## Setting the biaxial strain in the plane normal to [001] so that GaCuSe2 (chalcopyrite) has the required energy above the undeformed crystal

Find the biaxial strain in the plane normal to [001] that brings the energy above the undeformed crystal of GaCuSe2 (chalcopyrite) to 10 meV/atom within 1 meV/atom. Calculations use LDA in the unnamed code. Only +0.75, +1.5, +2.25 and +3 % may be used as settings for the runs.

A first calculation at +2.25 % yields 6 meV/atom. At present the value is too low. It is known that the energy rises as the crystal is deformed further, so the search moves to +3 %. This gives 10 meV/atom. This falls within the tolerance, which ends the search.